**Biaxial strain in the (001) plane and the band gap of SiGe2SnO8 (Pmmm)**

For SiGe2SnO8 (Pmmm), the question is which biaxial strain in the (001) plane gives a band gap of 3.50 eV within 0.04 eV. Each run is a PBE0@PBE calculation in GPAW. Before these calculations, all structures had been relaxed with PBE. The answer is limited to the computed settings, which are -1.5, -0.75, 0, +0.75 and +1.5 %.

At 0 %, the starting point, the result is 3.90 eV. Too high so far. A second run at -1.5 % fixes the direction and gives 4.31 eV.

By linear estimate from the last two runs, the target lies near +1.46 %. The run at +1.5 %, the closest setting available, gives 3.50 eV. This meets the target: at +1.5 % the result is 3.50 eV, after three runs.